Search over biaxial strain in the (001) plane for a target density in Ba2SrTi3O9 (Cm)

We asked at which biaxial strain in the (001) plane the density of Ba2SrTi3O9 (Cm) reaches 5.728 g/cm³, to within 0.008 g/cm³, and answered this with PBEsol calculations in GPAW. Runs could be performed only at 0, +0.75, +1.5 and +2.25 %.

A first run at 0 % gives 5.771 g/cm³.

At this point the value is too high. It is known that stretching a crystal usually lowers its density. Following this, we chose +0.75 %, which gives 5.727 g/cm³.

This is within the tolerance of the target, and the search ends here.

An interpolation between the runs places the exact target of 5.728 g/cm³ at about +0.733 %.